This entry determines, by calculations with MACE-MPA-0 in MACE 0.3.16, the strain along [0001] under uniaxial stress that brings the volume per atom of CdS (wurtzite) to 26.21 Å³ within 0.02 Å³. The settings open to calculation are restricted to -2, -1, 0, +1 and +2 %.

The first calculation, at 0 %, yields 26.32 Å³.

The search has so far produced a value that is too high. Because stretching a crystal usually gives it more volume, it proceeds to −1 %, where the result is 26.22 Å³. That result lies within the tolerance, and the search is complete.